We search 8 crystals that contain silicon for one with a density of 6.351 g/cm³, within 0.090 g/cm³, computing candidates one by one with PBE+D3 in GPAW.

Below, every candidate appears with its known mean atomic mass.

```
candidate,mean atomic mass (u)
TiSi (Cmmm),38.0
SiO2 (R32),20.0
SiO2 (P6_422),20.0
SiO2 (P6_222),20.0
MoSi2 (I4/mmm),50.7
TiSi2 (P6/mmm),34.7
SiO2 (I-42d),20.0
SiO2 (P3_221),20.0
```

For crystals that contain silicon, earlier results mostly pair a higher mean atomic mass with a higher density. Candidates are picked with this in mind.

Starting from SiO2 (I-42d), the calculated density is 2.247 g/cm³.

The value lies below the target. Next is MoSi2, whose mean atomic mass of 50.7 u is higher, and it gives 6.336 g/cm³.

That matches the target of 6.351 g/cm³, and the search among crystals stops here.